This entry records a search over share of As replaced by Se for Al5GaAs6 (Pmm2). The target is a maximum gap near the Fermi level of 0.92 eV, within 0.02 eV, and each run is a PBE+D3(BJ) calculation in CP2K. The crystal structures were relaxed beforehand with PBE, not with the method used here. The available runs cover 0, 4.17, 8.33 and 16.67 % and nothing in between.

At 4.17 % the result is 1.29 eV. Since the result is too high and one point gives no direction, I add a run at 0 %. It gives 1.40 eV. From a straight line through the last two runs I expect the target near 18.2 %, so I go to 16.67 %, the closest available. The result is 0.91 eV. That is within the tolerance, so I ended the search here after three runs.